Determination of the share of Lu replaced by Sc at which LuOs2 (P6_3/mmc) reaches a target density

Objective: find the share of Lu replaced by Sc at which the density of LuOs2 (P6_3/mmc) reaches 15.125 g/cm³ within 0.200 g/cm³. Each run is an r2SCAN calculation in VASP 6.6.1. Runs are available only at the following settings: 0, 25, 50, 75 and 100 %.

Starting at 25 %, the result is 16.898 g/cm³. Result too high. To establish the direction, the next run is at 75 %: 15.138 g/cm³. The tolerance is met. No further runs are made.